## Selecting among crystals that contain strontium by density of states near the Fermi level

A density of states near the Fermi level of 0.33 states/eV per atom, to within 0.01 states/eV per atom, is sought among 9 crystals that contain strontium. Each candidate in turn is calculated with optB86b-vdW in VASP. The structures used had previously been relaxed with r2SCAN.

The table below gives the known mean atomic mass of each candidate.

```
candidate	mean atomic mass (u)
Sr2CdPt (R3m)	121
Sr2AgPt (R3m)	120
SrSi (Pnma)	58
SrTaO3 (I4/mcm)	63
SrCu2Sb2 (P4/nmm)	92
SrTiZnNi2 (Amm2)	64
Sr2HgPt (R3m)	143
SrRuO3 (I4/mcm)	47
Sr2NbFeO6 (P4/mmm)	42
```

For crystals that contain strontium, previous results indicate that the mean atomic mass and the density of states near the Fermi level tend to rise together, a higher mean atomic mass mostly accompanying a higher density of states near the Fermi level. The next candidate is chosen with this in mind.

For SrSi, the first candidate, the density of states near the Fermi level comes out at 0.30 states/eV per atom. That falls short, so the next candidate is SrTaO3, with a higher mean atomic mass of 63 u. The calculation gives 0.24 states/eV per atom. The result for SrTaO3 moved away from the target, against the rule of thumb, so mean atomic mass is not all that counts. The search continues. Since the result falls short of the target, SrCu2Sb2 is chosen next for its higher mean atomic mass of 92 u. Its value is 0.33 states/eV per atom. The search therefore ends here, after three runs, with this crystal as the answer.